**Finding the biaxial strain in the (001) plane that gives ZnBeTe2 (P-4m2) its target strain normal to the plane**

This memo tracks a search: for ZnBeTe2 (P-4m2), what biaxial strain in the (001) plane brings the strain normal to the plane to 1.39 % within 0.10 %? Each run uses PBEsol in VASP. We can run the calculations at -1.5, -0.75, +0.75 and +1.5 % and at no other settings.

At −0.75 %, the first result is 0.72 %. So far the result is too low. We know that a crystal that is stretched in a plane usually gets thinner across it, so that points to −1.5 % as the next setting. It gives 1.44 %.

That is inside the tolerance, so the search stops here after two runs. Exactly 1.39 % would fall at about −1.448 %, going by interpolation between the runs.